I searched for the biaxial strain in the (001) plane at which the volume per atom of MgO (rock salt) comes to 9.736 Å³, with a tolerance of 0.030 Å³, running rigid-ion Morse in LAMMPS. The only settings I can do runs at are -1.2, 0, +1.2 and +2.4 %.

At 0 % the first calculation gives 9.530 Å³. So far the value is too low. We know that stretching a crystal usually gives it more volume, so the next setting I tried was +1.2 %. It gave 9.680 Å³.

That step went the right way but not far enough, so I went further, to +2.4 %. It gives 9.835 Å³. So the search ends without a match. The neighbours +1.2 % and +2.4 % straddle 9.736 Å³, and neither is close enough. I would report +1.2 %, which gave 9.680 Å³, and note that a linear estimate places the target near +1.6 %.